## Setting the volume per atom of W2MoO9 (Cmmm) by way of the biaxial strain in the (100) plane

At which biaxial strain in the (100) plane does the volume per atom of W2MoO9 (Cmmm) reach 15.64 Å³, within 0.04 Å³? Calculations with PBE in VASP 6.6.1 should answer this. Keep in mind that runs are restricted to -0.8, 0, +0.8 and +1.6 %.

Run one is at 0 % and yields 15.34 Å³. We are too low at the moment. Since stretching a crystal usually gives it more volume, +1.6 % is the sensible next step. It comes out at 15.76 Å³. Going by a straight line through the last two results, the target should be near +1.14 %. At +0.8 %, the nearest setting, we get 15.55 Å³. Between +0.8 % and +1.6 % there are no other settings, and the target of 15.64 Å³ lies between their results. Neither result is within the tolerance, so no setting fits. The best we have is +0.8 %, giving 15.55 Å³. A linear estimate places the target near +1.14 %.